Goal: among 13 films that contain iodine, find one whose electron affinity is 1.85 eV, allowing 0.09 eV either way. We run HSE06@PBE in GPAW 26.7.0 for one candidate at a time. We relaxed the structures with PBE first and then ran the calculations on them.

Here is the band gap of each candidate, taken from earlier calculations.

<table>
<tr><th>candidate</th><th>crystal structure</th><th>film</th><th>band gap (eV)</th></tr>
<tr><td>Cs2IF(11-20)</td><td>R-3m</td><td>7.2 Å</td><td>4.15</td></tr>
<tr><td>BiSI(010)</td><td>Pnma</td><td>8.3 Å</td><td>2.88</td></tr>
<tr><td>Cs2KI3(001)</td><td>–</td><td>11 Å, Cs at the surface</td><td>4.68</td></tr>
<tr><td>Cs2SnI4Br2(110)</td><td>Imm2</td><td>20.6 Å</td><td>1.40</td></tr>
<tr><td>BaI2(001)</td><td>Pnma</td><td>21.7 Å</td><td>4.44</td></tr>
<tr><td>Zn2As3I(001)</td><td>C2/c</td><td>3.9 Å</td><td>1.81</td></tr>
<tr><td>Li5I3Br2(110)</td><td>–</td><td>11 Å, Br at the surface</td><td>4.11</td></tr>
<tr><td>CsInI2(10-10)</td><td>P-3m1</td><td>4.5 Å</td><td>3.01</td></tr>
<tr><td>Ba6SiGeI4(010)</td><td>Fdd2</td><td>7.1 Å</td><td>0.97</td></tr>
<tr><td>CsTlI2(10-10)</td><td>P-3m1</td><td>18.0 Å</td><td>3.55</td></tr>
<tr><td>CsI(110)</td><td>CsCl type</td><td>6.6 Å</td><td>4.29</td></tr>
<tr><td>Li4ICl3(10-10)</td><td>–</td><td>14 Å, I at the surface</td><td>4.34</td></tr>
<tr><td>KI(001)</td><td>rock salt</td><td>10.8 Å</td><td>4.81</td></tr>
</table>

For films that contain iodine, earlier results suggest that the band gap and the electron affinity tend to move in opposite directions: a larger band gap mostly means a smaller electron affinity. That guides which candidate to try.

First up is CsI(110), with an electron affinity of 1.39 eV. That is too low, so we pick a crystal with a smaller band gap next: CsTlI2(10-10), whose band gap is 3.55 eV. It gives 2.51 eV. A straight line through the last two results puts the target at a band gap of about 3.99 eV. Of the candidates left, Li5I3Br2(110) comes nearest (4.11 eV), and it gives 1.80 eV. This crystal meets the target of 1.85 eV within the tolerance, and the search ends.